Finding the biaxial strain in the (0001) plane that gives WMoTe2S2 (P-6m2) a chosen maximum zone-centre phonon frequency without LO shift

The question now is at which biaxial strain in the (0001) plane the maximum zone-centre phonon frequency without LO shift of WMoTe2S2 (P-6m2) reaches 431.8 cm⁻¹, to within 1.0 cm⁻¹. I answer it with r2SCAN+rVV10 calculations in the unnamed code. Runs are possible at -1.6, -0.8, 0, +0.8 and +1.6 %, and at no other settings.

Starting at 0 %, I find 436.7 cm⁻¹. That is too high, and a single run does not tell me which way to go, so I try -1.6 % next. This gives 447.0 cm⁻¹. A linear estimate based on the last two runs points to about +0.76 %. At +0.8 %, the nearest available setting, the result is 431.3 cm⁻¹. This is near enough to 431.8 cm⁻¹, and the search is finished.

I collect every run from the steps above in the following table, in the order in which they were made.

| strain (%) | max. phonon at Γ, no LO shift (cm⁻¹) |
|---|---|
| 0 | 436.7 |
| -1.6 | 447.0 |
| 0.8 | 431.3 |